This section determines which share of Al replaced by Ga brings the volume per atom of LiAlO2 (P3m1) to 10.26 Å³ within 0.05 Å³, using PBE in ABINIT 10.8.3. Calculations are available only at 0, 33.3, 66.7 and 100 %.

The search starts at 100 %, where the result is 11.22 Å³. A value that is too high at the extreme setting of the range leaves only one direction open. The search continued with 66.7 % and obtained 10.90 Å³. From a linear estimate through the last two points, the target lies at about 0 %. The next run therefore uses 0 % and gives 10.28 Å³. The result is close enough to 10.26 Å³ to lie within the tolerance, so the search stops here.